# The maximum zone-centre phonon frequency without LO shift of crystals of space group Cmmm: a screening study

Among 10 crystals of space group Cmmm, a crystal with a maximum zone-centre phonon frequency without LO shift of 466 cm⁻¹, within 10 cm⁻¹, is sought. Each candidate is calculated in turn with PET-OMat-S using UPET.

The table lists the volume per atom of the candidates, as obtained in earlier calculations.

```
candidate,volume per atom (Å³)
LaAl2Co,20.3
Hf3MoN4,11.3
AlInFe4B4,9.8
Sr3HfSn2S9,25.3
Ti3Nb2WN6,10.3
Ti3NiSi8,15.7
Al6NiRh2Ru3,13.3
CaMgAl8Co2,17.9
ZrV3N4,9.7
Fe7Ni,11.4
```

In earlier results for crystals of space group Cmmm, the maximum zone-centre phonon frequency without LO shift is mostly lower when the volume per atom is larger. This relation is used to select the next candidate. For LaAl2Co, the first candidate, the maximum zone-centre phonon frequency without LO shift comes out as 352 cm⁻¹. Since the value falls short of the target, a crystal with a smaller volume per atom is chosen next. This is CaMgAl8Co2, at 17.9 Å³, which gives 463 cm⁻¹. This matches the target within the tolerance, so this crystal is the one sought.